## Which biaxial strain in the (111) plane gives AlAs (zinc blende) the wanted density

The target is a density of 3.681 g/cm³ for AlAs (zinc blende), with a tolerance of 0.010 g/cm³. The setting varied is biaxial strain in the (111) plane. Each run is a PBEsol calculation in GPAW. No setting other than -2, -1, 0, +1 and +2 % is open for a run.

At +2 %, the first result is 3.579 g/cm³.

So far the result is too low. Since stretching a crystal usually lowers its density, the search moves to +1 %. The value there is 3.631 g/cm³.

A linear estimate from the last two runs puts the target near 0.0 %. The run is made at 0 %, the closest available setting. The result is 3.684 g/cm³.

This lies close enough to the target of 3.681 g/cm³. The search stops after three runs.